# The pressure that brings Si6GeSn (P-42m) to the wanted volume per atom

The question is at which pressure the volume per atom of Si6GeSn (P-42m) reaches 22.79 Å³, within 0.03 Å³. I answer it with GFN1-xTB calculations in tblite 0.8.0. I can run the calculations at 0, 0.5, 1, 1.5 and 2 GPa and at no other settings.

Starting at 0 GPa, I get a value of 23.29 Å³.

At this point the result is too high, and pressure lowers the volume per atom. That points to 1 GPa, and the run there gives 23.02 Å³.

From the last two runs, a linear estimate gives about 1.85 GPa. The nearest available setting is 2 GPa, and there I get 22.77 Å³.

That is within the tolerance, and the search stops here.